At which biaxial strain in the (001) plane does CoPt3O6 (Cmmm) have a density of 11.60 g/cm³, to within 0.01 g/cm³? Calculations with LDA in VASP 6.6.1 are used to answer this. At present, the calculations can be carried out at -1.5, -1, -0.5 and 0 % only.

The search begins at 0 %, which gives 11.43 g/cm³. Our value at this stage is too low, and stretching a crystal usually lowers its density. The next setting is therefore -1 %, with a result of 11.54 g/cm³.

The linear estimate through the last two points is about -1.55 %. At -1.5 %, the nearest setting available, the result is 11.60 g/cm³. Being within the tolerance, this result concludes the search.